The pressure at which CoSi2 (fluorite) reaches a given change in volume per atom

The task here is to find the pressure at which the change in volume per atom of CoSi2 (fluorite) comes to -2.4 %, within 0.3 %. We answer it by calculation with vdW-DF-cx in SIESTA 5.4.2. Only a discrete set of settings can be examined here, namely 5, 10, 15 and 20 GPa.

Starting at 10 GPa, we find -4.7 %.

Too low, then. To learn which way the value moves, a second run is made at 5 GPa, yielding -2.5 %. This lies within the tolerance of the target, so the search ends after two runs.